# Finding a crystal with a required band gap among crystals of space group Fm-3m that contain bromine

The task is to find, among 12 crystals of space group Fm-3m that contain bromine, a crystal whose band gap is 3.9 eV, allowing a deviation of 0.2 eV. We calculate the candidates one after another with r2SCAN in VASP. We start from earlier calculations, which provide the volume per atom of each candidate. The following table summarizes them.

\begin{tabular}{lr}
\hline
candidate & volume per atom (Å³) \\
\hline
K3SbBr6 & 40.14 \\
RbK2BiBr6 & 44.07 \\
Cs2NaYBr6 & 36.36 \\
Cs2PtBr6 & 34.98 \\
Cs2AgSbBr6 & 35.43 \\
Mg2FeBr6 & 26.97 \\
YAg3Br6 & 32.89 \\
Rb2TaBr6 & 33.11 \\
Cs2SeBr6 & 35.72 \\
Rb2TeBr6 & 35.61 \\
Cs2WBr6 & 34.68 \\
K2ReBr6 & 31.71 \\
\hline
\end{tabular}

Earlier results for crystals of space group Fm-3m that contain bromine show that those with a larger volume per atom mostly have a larger band gap. We use this trend to guide our choice.

1. We begin with Cs2WBr6. Its band gap comes out as 0.0 eV.
2. The result falls short of the target. Following the rule of thumb, we move to a larger volume per atom and calculate RbK2BiBr6, whose volume per atom is 44.07 Å³. The result is 3.9 eV.

This crystal therefore meets the target of 3.9 eV, and the search is complete. It took two runs.